## Screening crystals that contain indium by minimum optical phonon frequency

Search among 10 crystals that contain indium for a minimum optical phonon frequency of 79 cm⁻¹, within 2 cm⁻¹. Each candidate is calculated separately with PET-OMat-S, using UPET. The table gives the bulk modulus of the candidates, taken from earlier calculations.

| candidate | structure | bulk modulus (GPa) |
|---|---|---|
| Y2In3N5 | I4/mmm | 150 |
| CuInS2 | P-4m2 | 65 |
| In6Sb5As | P-4m2 | 40 |
| GaInSbN | Pm | 31 |
| In2Co2Au | P3m1 | 99 |
| Al2In2SbAs3 | Pm | 52 |
| InFe2Rh3 | P-3m1 | 166 |
| InCo6BiN2 | P4/mmm | 165 |
| Ga4InN5 | R-3m | 189 |
| Mg2InAu | Pmm2 | 54 |

Within crystals that contain indium, earlier results show that candidates with a higher bulk modulus mostly have a higher minimum optical phonon frequency. The next candidate is chosen accordingly. First candidate: Al2In2SbAs3, with 51 cm⁻¹. Since the value is below the target, we move to a higher bulk modulus and take In2Co2Au, whose bulk modulus is 99 GPa. The result is 80 cm⁻¹. The tolerance is met, and the search ends with this crystal.